This work finds, by HSE06 calculations with the unnamed code, the share of Se replaced by S for which the lattice parameter b of Pb2TeSe (Pmmm) equals 6.3598 Å to within 0.0030 Å. We considered exclusively the values 0, 33.3, 66.7 and 100 %.

We start at 100 % and obtain 6.3171 Å. Here the first setting, taken from one end of the range, gave too low a result. Consequently, the search moves to 66.7 %, which gives 6.3366 Å. Next comes 33.3 %, the setting closest to the linear estimate of about 27 %. It gives 6.3590 Å. This lies within the tolerance of the target, so the search ends after three runs.